My goal was a minimum direct gap of 0.901 eV for Pt2Sn2SeS7 (Cm), within 0.009 eV, by adjusting the strain along [010] under uniaxial stress. I did the calculations in VASP at the PBE level. Any run I do has to be at one of -3, -2, -1 and 0 %, as no other settings are possible.

Starting at 0 %, I got a value of 1.083 eV. The value from my first run was too high, and that run had used the last setting available in that direction. That left one side only, so I tried -2 % and got 0.963 eV. Following a straight line through the last two results, I expected the target near -3.0 %. So I tried -3 %, the nearest setting, and got 0.897 eV. That falls within the tolerance, so I did not need further runs. It took three runs in all.